Here 9 crystals that contain tellurium are searched for a minimum direct gap of 0.86 eV, within 0.02 eV, with one candidate at a time calculated by rVV10 in the unnamed code.

Earlier calculations provide the mean nearest-neighbour distance for every candidate, as collected in the following table.

```
candidate          mean nearest-neighbour distance (Å)
WMo3Te8 (Pmm2)                                   2.765
Bi2TeSe2 (R-3m)                                  3.004
GeBiSb3Te7 (P3m1)                                3.084
MoTeS (Cm)                                       2.536
WMo3Te7Se (P3m1)                                 2.735
Sc3BiTe2Se4 (Cm)                                 2.782
W3MoTe8 (P-6m2)                                  2.767
SiTe2 (P2_1/c)                                   2.562
W4Te7Se (Pm)                                     2.720
```

Earlier results for crystals that contain tellurium show that those with a larger mean nearest-neighbour distance mostly have a smaller minimum direct gap, which guides the choice among these candidates.

1. Calculated first, WMo3Te8 gives 0.81 eV.
2. The value falls short, so the choice falls on a smaller mean nearest-neighbour distance: WMo3Te7Se (2.735 Å) yields 0.73 eV.
3. Against expectation, WMo3Te7Se led away from the target, so factors besides the mean nearest-neighbour distance matter. The search continues nonetheless. Since the result is too low, the next candidate has a smaller mean nearest-neighbour distance. This is W4Te7Se, at 2.720 Å, and it gives 0.78 eV.
4. Next, because the value is too low, comes SiTe2, whose mean nearest-neighbour distance of 2.562 Å is smaller. Its result is 0.85 eV.

The crystal thus meets the target within the tolerance, and the search ended.